# A screen of crystals of space group I4/mmm by formation energy

We looked for a crystal among 12 crystals of space group I4/mmm whose formation energy is -1.573 eV/atom, with a tolerance of 0.080 eV/atom. Each candidate was calculated in turn with PBEsol in SIESTA.

The table below lists the mean atomic mass of each candidate, which we already know.

| candidate | mean atomic mass (u) |
|---|---|
| Nb2Ru | 96 |
| CuPd3 | 96 |
| Sr4Sb2O | 87 |
| Pd2Pt | 136 |
| Sn4PbTe5 | 132 |
| Ba3Tl2O6 | 83 |
| Ti2Nb2CN3 | 42 |
| Sr3Mn2Br2O5 | 51 |
| Nb2Au3 | 155 |
| Fe3Pt2 | 112 |
| Sr2CuO4 | 43 |
| V2TlS2 | 74 |

For crystals of space group I4/mmm, a higher mean atomic mass usually goes along with a higher formation energy, based on earlier results. This helped us choose the next candidate. For CuPd3, our first candidate, we get a formation energy of -0.040 eV/atom. Since this is too high, the next candidate should have a lower mean atomic mass. We chose Ti2Nb2CN3 (42 u) and got -1.563 eV/atom. So this is the crystal we were looking for.